This section seeks the biaxial strain in the (001) plane for which NaVO3 (C2/c) attains a density of 2.820 g/cm³, allowing a deviation of 0.008 g/cm³. The density is calculated with PBE using VASP 6.6.1. Runs were possible at -2, -1, 0, +1 and +2 % only, and the discussion below is confined to these settings.

The first calculation, at +2 %, gives 2.646 g/cm³. At 0 %, the calculation gives 2.727 g/cm³. This setting was selected because the preceding value was too low and because stretching a crystal usually lowers its density. The straight line defined by the last two results crosses the target at roughly -2.3 %. The run at -2 %, the nearest setting, gives 2.815 g/cm³. As this value is within the tolerance of the target, the search is concluded, having required three runs in total.